### Searching over volume per atom for a target pressure in Hf (diamond)

Our question: at what volume per atom does the pressure of Hf (diamond) reach -0.2 GPa, within 0.3 GPa? We answer it with BLYP calculations in the unnamed code. The answer must come from the settings we can actually run. Those are 34.422, 35.919, 37.416, 40.409 and 41.905 Å³, and only those.

We start at 40.409 Å³. The result is -2.0 GPa. Physics tells us that a smaller volume means a higher pressure. The value is too low, so we step to 37.416 Å³. The result is 0.0 GPa. Target met. At 37.416 Å³ the result is 0.0 GPa. The search took two runs in all.